## Finding the pressure that sets the volume per atom of ZnF2 (rutile)

This search finds the pressure for which the volume per atom of ZnF2 (rutile) equals 10.30 Å³ within 0.08 Å³. Calculations: PBEsol, the unnamed code. The available settings are -2, -1, 0, 0.9, 2.1, 4.5, 9, 15, 22.5 and 30 GPa. No other settings can be run.

We start at 15 GPa. The result is 10.44 Å³.

The current value is too high, and pressure lowers the volume per atom. We therefore try 30 GPa and get 9.71 Å³.

At 15 GPa and 30 GPa the value is on opposite sides of the target. A run at 22.5 GPa gives 10.04 Å³.

Between 15 GPa and 22.5 GPa there is no further setting to try. Their results enclose the target of 10.30 Å³, yet neither meets the tolerance. The best is 15 GPa, at 10.44 Å³. A linear estimate puts the target at about 17.62 GPa.